### Search over share of P replaced by Sb for a wanted effective hole mass of Al5AsP4 (I-4)

For Al5AsP4 (I-4), the share of P replaced by Sb was sought at which the effective hole mass equalled 0.26 mₑ to within 0.01 mₑ. The runs used PBE in VASP 6.6.1. Runs were possible only at the following settings: 25, 50, 75 and 100 %.

The search began at 75 %, which gave 0.24 mₑ. Being too low, the first result alone did not indicate which way to move. A second run at 25 % gave 0.30 mₑ.

From the last two runs, a linear estimate placed the target near 58 %. The nearest available setting, 50 %, gave 0.26 mₑ. This met the tolerance, and no further runs were needed. In total, three runs were made.

Each run from the steps above appears in the table below, listed in the order of execution.

```json
[
  {"share replaced (%)": 75, "hole mass (mₑ)": 0.24},
  {"share replaced (%)": 25, "hole mass (mₑ)": 0.30},
  {"share replaced (%)": 50, "hole mass (mₑ)": 0.26}
]
```